For Ni4Si3Ge (R3), the biaxial strain in the (0001) plane is sought at which the volume per atom equals 11.723 Å³ within a tolerance of 0.010 Å³. The calculations are done with MACE-MPA-0 in MACE. The settings for which runs can be made are limited to -1, -0.5, 0, +0.5 and +1 %. Values between or beyond these cannot be calculated.

Starting at +0.5 %, the calculation gives 11.701 Å³. The current value is too low. It is known that stretching a crystal usually gives it more volume, so the search continues with +1 %, which yields 11.750 Å³. The search ends without a setting that reaches 11.723 Å³ within the tolerance. Between the neighbouring settings +0.5 % and +1 % the target is crossed, but neither result is close enough. Of the two, +0.5 % comes closest with 11.701 Å³. Interpolating linearly gives about +0.72 %.